Screening crystals of four elements for a target maximum zone-centre phonon frequency without LO shift

The question was which of these 12 crystals of four elements has a maximum zone-centre phonon frequency without LO shift of 341 cm⁻¹, give or take 20 cm⁻¹. I ran the candidates one by one with MACE-MPA-0 in MACE. Earlier calculations give the mean nearest-neighbour distance for each candidate:

| candidate | mean nearest-neighbour distance (Å) |
|---|---|
| Ti4V4CN7 (Amm2) | 2.056 |
| Ti2CoPdSi4 (Pm) | 2.363 |
| ZrTiGe2O6 (P4mm) | 2.006 |
| Y2AlGa2N5 (R-3m) | 2.210 |
| ScNbGa2Sb2 (Amm2) | 2.813 |
| Ti3NbCN3 (R3m) | 2.131 |
| BaZrIr6Si4 (P6/mmm) | 2.560 |
| CdSiSbN (P3m1) | 2.082 |
| Ca2ScNbO6 (Pmm2) | 2.028 |
| AlIn2P2N (P3m1) | 2.299 |
| Mg2SiGeO6 (C2/m) | 1.892 |
| In2Ni2CuAg (Amm2) | 2.563 |

Earlier results help here. For crystals of four elements, those with a larger mean nearest-neighbour distance mostly show a lower maximum zone-centre phonon frequency without LO shift. So the mean nearest-neighbour distance guides the search.

The first run was for In2Ni2CuAg. It gave a maximum zone-centre phonon frequency without LO shift of 225 cm⁻¹.

That is too low, so I picked a crystal with a smaller mean nearest-neighbour distance: Ti2CoPdSi4, at 2.363 Å. It gave 338 cm⁻¹.

That matches 341 cm⁻¹ within the tolerance. This is the one. It took two runs.